The question is which of 12 crystals of space group P-62m has a transverse speed of sound of 2.824 km/s, to within 0.080 km/s. The transverse speed of sound is calculated for one candidate at a time with UPET 0.3.1 at the PET-OMat-S level.

The table below gives the mean atomic mass of each candidate, which is known in advance.

| candidate | mean atomic mass (u) |
|---|---|
| Ta6NiGe2 | 143 |
| HfNb2Mo3N6 | 61 |
| Zr6TeSe5 | 89 |
| Zr3Ti3SiGe2 | 66 |
| CoWGe | 105 |
| Hf2NbMo3N6 | 68 |
| NiReP | 92 |
| ZrHfSn | 129 |
| TiTaSi | 86 |
| GaPd2 | 94 |
| Y3VO6 | 41 |
| TaNb5N6 | 61 |

The choice is guided by earlier results for crystals of space group P-62m, in which the transverse speed of sound is mostly lower where the mean atomic mass is higher.

1. For Zr6TeSe5, the first crystal calculated, the transverse speed of sound is 3.232 km/s.
2. Being too high, the result points towards a higher mean atomic mass. The choice falls on GaPd2 (94 u), which gives 2.000 km/s.
3. As the result falls short of the target, the next candidate should have a lower mean atomic mass. NiReP, with 92 u, yields 2.824 km/s.

The result agrees with the target of 2.824 km/s to within the tolerance, so this crystal is the one required.